Searching films with (010) faces for a wanted ionisation energy

The goal is an ionisation energy of 4.837 eV, within 0.080 eV. The candidates are 12 films with (010) faces. We compute them one by one using PBE in GPAW 26.7.0 with local orbitals.

We start from what earlier calculations give us. That is the band gap of every candidate, listed below.

```
candidate        crystal structure              film  band gap (eV)
BiSb(010)                   P2_1/m             6.7 Å            0.3
TeO2(010)               P2_12_12_1             5.1 Å            2.9
Y2Cl3(010)                    C2/m             3.8 Å            0.1
Si2Ge(010)                    Imm2  17.7 Å, H-capped            0.9
Ge3TeSeS(010)                   Cm            10.0 Å            0.8
GeSnO4(010)                 P2_1/c             7.0 Å            1.6
HfTiS4(010)                     Pc            18.6 Å            0.7
ZrHfO4(010)                   Pmmn             7.2 Å            3.4
Ge2N2O(010)                 Cmc2_1             8.8 Å            1.7
TaPO(010)                   P2_1/c             5.7 Å            0.1
TaNbSe3(010)                P2_1/m             5.2 Å            0.4
AlGaIn2As4(010)                 Cm             8.4 Å            1.2
```

Here is a rule of thumb for films with (010) faces. When the band gap is larger, the ionisation energy is mostly higher, too. Earlier results support this, and we use it to choose.

First up is HfTiS4(010), which gives 6.023 eV. The result is too high, so the next band gap should be smaller. TaPO(010) has 0.1 eV. It gives 4.869 eV. That is close enough to the target. This crystal is the one, and it took two runs to find.